Dependence of the volume per atom of YSc2N3 (I4/mmm) on the biaxial strain in the (001) plane

The aim is to find the biaxial strain in the (001) plane at which the volume per atom of YSc2N3 (I4/mmm) reaches 13.146 Å³, within 0.020 Å³. Calculations with PET-OMat-S in UPET 0.3.1 are used to answer this. Calculations are available only at the settings 0, +0.8, +1.6 and +2.4 %.

The search begins at 0 %, where the result is 12.691 Å³. At this stage the value was too low. It is known that stretching a crystal usually gives it more volume. The search therefore turned to +0.8 %, and the result was 12.842 Å³.

From the last two runs, a linear estimate puts the target at roughly +2.41 %. At +2.4 %, the nearest setting available, the result is 13.148 Å³. The result falls within the tolerance, which ends the search after three runs.